To find a crystal with a band gap of 0.54 eV (within 0.04 eV) among 11 crystals that contain tin, I ran optB88-vdW calculations in VASP 6.6.1, one candidate after another. The crystal structures themselves come from an earlier relaxation with rVV10. The table below lists each candidate together with its mean atomic mass, known beforehand.

| candidate | mean atomic mass (u) |
|---|---|
| CdSnTeSe (R3m) | 109 |
| HgSnTeSe (R3m) | 131 |
| SnSb2Te3S (Cm) | 111 |
| Si4Sn4Te9S3 (P1) | 92 |
| PtSn2Se3S3 (Cm) | 85 |
| Ge2Sn2Te3S3 (P2_1) | 86 |
| GaGeSnSbTe5 (P3m1) | 113 |
| SnPbTeSe (R3m) | 133 |
| Sn4TeSeS2 (Pm) | 93 |
| Sn4Se3S (Cc) | 93 |
| CdSnO2 (P4/nmm) | 66 |

Within crystals that contain tin, earlier results point to a smaller band gap for those with a higher mean atomic mass in most cases, so I used that as a guide.

First up was CdSnTeSe, at 0.00 eV. With the result too low, I turned to PtSn2Se3S3, which has a lower mean atomic mass (85 u), and obtained 0.53 eV. This crystal fits the target, so no further candidates needed checking.